Sought is the pressure at which InI (Cmcm) has a volume per atom of 32.08 Å³, within 0.20 Å³. Calculations with PBEsol in VASP 6.6.1 are used. Results can be obtained at 0, 1, 2, 3 and 4 GPa and at no intermediate or additional settings.

The calculation at 0 GPa yields 34.65 Å³. It is known that pressure lowers the volume per atom. With the current value too high, 2 GPa was therefore chosen next, and 32.11 Å³ was obtained. The target of 32.08 Å³ is thus met within the tolerance, and the search is concluded after two runs.